# Mean nearest-neighbour distance of VMo3Te8 (Pm) tuned by share of Te replaced by S

Calculations with r2SCAN+D3(BJ) in the unnamed plane-wave code were used to find the share of Te replaced by S that brought the mean nearest-neighbour distance of VMo3Te8 (Pm) to 2.5223 Å, within 0.0070 Å. We could run the calculations at 0, 37.5, 50, 75 and 100 %, and at no other settings.

A first calculation at 50 % gave 2.4988 Å. Too low. With only one point the direction was not known, so a second run followed at 75 %, giving 2.4359 Å. The last two results, joined by a straight line, put the target near 41 %. The next run was at 37.5 %, the closest available, and gave 2.5355 Å. Between the neighbouring settings 37.5 % and 50 % the result crossed the target, 2.5223 Å, but neither run landed within the tolerance. Best result: 37.5 %, giving 2.5355 Å. A straight-line estimate placed the target near 42 %.